## How the biaxial strain in the (100) plane sets the in-plane stress of Ba3Ti2SnO9 (P4/mmm)

Here we want to know what biaxial strain in the (100) plane brings the in-plane stress of Ba3Ti2SnO9 (P4/mmm) to 2.473 GPa, within a tolerance of 0.200 GPa. Each step is a calculation with rigid-ion Morse using LAMMPS 22 Jul 2025. In this tutorial, the only settings we can run are -1, -0.5, +0.5 and +1 %.

At +0.5 %, the first run comes out at 1.208 GPa.

So far the value is too low. Since more stretching needs more tensile stress, the next setting should lie on the side this points to, so we try +1 %. It gives 2.356 GPa. We are now within the tolerance, which ends the search after two runs.